Which of 9 crystals that contain iron reaches a maximum zone-centre phonon frequency without LO shift of 288 cm⁻¹, to within 20 cm⁻¹? Candidates are calculated in turn with PET-OMat-S in UPET 0.3.1. Earlier calculations give the mean nearest-neighbour distance of each candidate, listed in the table below.

| candidate | structure | mean nearest-neighbour distance (Å) |
|---|---|---|
| Fe4Co3Pt | Im-3m | 2.5188 |
| Fe3Ni3Se4 | Cm | 2.4188 |
| V2FeSi | Heusler | 2.5303 |
| Fe2WMoO8 | P2 | 1.9069 |
| La2ScFeO6 | R-3 | 2.0898 |
| VFeBi | half-Heusler | 2.5709 |
| CrFeRh4Ge2 | R-3m | 2.5901 |
| SrFe2SnO6 | P4/mmm | 2.1021 |
| MnFe3Co2Ni2 | Fmmm | 2.4731 |

The choice is guided by earlier results for crystals that contain iron: in these, a larger mean nearest-neighbour distance mostly comes with a lower maximum zone-centre phonon frequency without LO shift.

1. First, La2ScFeO6 is calculated, giving a maximum zone-centre phonon frequency without LO shift of 633 cm⁻¹.
2. The next candidate, MnFe3Co2Ni2, has a larger mean nearest-neighbour distance of 2.4731 Å, chosen because the last result was too high. Its result is 297 cm⁻¹.

This crystal meets the target of 288 cm⁻¹, so the search ends after two runs.